To find which of 9 crystals of 5 elements has a bulk modulus of 123.9 GPa within 2.0 GPa, I calculated the candidates one by one using VASP at the PBE level.

I list below the formation energy of the candidates, as known from earlier calculations.

```
candidate,structure,formation energy (eV/atom)
Sr2CaMgC4O12,Pm,-2.215
TiSi2GeN4O2,P1,-1.383
LaScAlBiO6,R3,-2.666
Al2In2SbAs2P,Pm,-0.290
Ga2In2SbAsP2,Pmm2,-0.213
BaScAlB2O7,R3,-2.923
CsRbNa2H4O4,Cm,-1.266
Al2Ga2SbAs2P,Amm2,-0.328
Zn2Hg2TeSe2S,R3m,-0.348
```

Earlier results for crystals of 5 elements show that those with a higher formation energy mostly have a lower bulk modulus, and I used this to guide the choice. A first calculation for TiSi2GeN4O2 gave 100.7 GPa. As the result was below the target, the next candidate needed a lower formation energy. LaScAlBiO6, with -2.666 eV/atom, gave 124.5 GPa. This crystal is the one that was sought, and the search ended after two runs.